Which of the crystals of four elements has the desired band gap?

One at a time, 9 crystals of four elements are examined with HSE06 in VASP 6.6.1 to find a crystal whose band gap comes to 4.87 eV, within 0.20 eV. The crystal structures used here had previously been relaxed with PBEsol. Each candidate's mean atomic mass is known from the outset and appears in the table below.

| candidate | structure | mean atomic mass (u) |
|---|---|---|
| HfSiGe2O8 | P3m1 | 40.0 |
| Na5Li3HfO6 | R3 | 27.4 |
| Sc3Ga2InN6 | P3m1 | 39.4 |
| CrW2S6O3 | Cmmm | 55.0 |
| YSc3B4O12 | R32 | 23.0 |
| GaInSbN | P3m1 | 80.1 |
| Ba2SnPbO6 | Fm-3m | 69.7 |
| CaCu2GeTe4 | I-4 | 93.8 |
| ZnHg2PbTe4 | Pmm2 | 148.0 |

Earlier results for crystals of four elements show that those with a higher mean atomic mass mostly have a smaller band gap, and this guides the choice among the candidates.

The first candidate is Ba2SnPbO6, whose band gap comes out as 0.85 eV. Too low, then. Moving to a lower mean atomic mass leads to YSc3B4O12 (23.0 u), for which the calculation returns 6.66 eV. The target should lie near a mean atomic mass of 37.4 u, by a straight line through the last two results. Sc3Ga2InN6 has 39.4 u, the nearest value left. The calculation gives 2.38 eV. A linear estimate from the last two results gives a mean atomic mass of about 29.9 u. Na5Li3HfO6 is nearest among those left. Its mean atomic mass is 27.4 u, and it gives 4.73 eV. The result identifies this crystal as the one sought, which concludes the search.